A series of r2SCAN calculations in VASP 6.6.1 was undertaken to establish the biaxial strain in the (001) plane at which the volume per atom of BaSnO2 (P4mm) lies within 0.010 Å³ of 18.660 Å³. The runs are restricted to -2.25, -1.5, -0.75 and 0 %, and no other settings are available.

The initial run was made at 0 % and produced 18.606 Å³. The starting setting was the most extreme one available. Its value fell short of the target. Settings on the far side do not exist, so the search moved the other way. With -1.5 %, the value is 18.723 Å³. On a straight-line estimate through the last two results, the target lies at about -0.69 %. The next run was therefore made at -0.75 %, the nearest possible setting, and gave 18.658 Å³. With 18.658 Å³ at -0.75 %, the target has been met, after three runs.